**Screening crystals of space group R3m that contain arsenic to match a target elastic constant C44**

Which of 9 crystals of space group R3m that contain arsenic had an elastic constant C44 of 35 GPa, within 1 GPa? To find out, we calculated the elastic constant C44 of one candidate at a time, using PET-MAD-S 1.6 in UPET. We began by looking up the mean nearest-neighbour distance of each candidate, which earlier calculations had already provided. These values are collected here.

| candidate | mean nearest-neighbour distance (Å) |
|---|---|
| BeSnAs2 | 2.397 |
| AlGaSbAs | 2.513 |
| CdSiAs2 | 2.406 |
| Al3B2As2P3 | 2.183 |
| Ga4InAs4N | 2.317 |
| GaIn6As7 | 2.599 |
| Cd2AsCl | 2.603 |
| Al2In2BAs5 | 2.382 |
| Al5As2P2N | 2.252 |

We used a trend seen in earlier results for crystals of space group R3m that contain arsenic: those with a larger mean nearest-neighbour distance mostly had a lower elastic constant C44. This guided which candidate we picked.

The search started with Al3B2As2P3. The calculation gave 55 GPa.

The last value was too high, so we looked for a larger mean nearest-neighbour distance. With 2.406 Å, CdSiAs2 fit, and it gave 25 GPa.

The last two results defined a straight line, which met the target at a mean nearest-neighbour distance of about 2.332 Å. We chose Ga4InAs4N (2.317 Å) as the closest match and obtained 35 GPa.

Its result fell within the tolerance of the target, and we ended the search after three runs.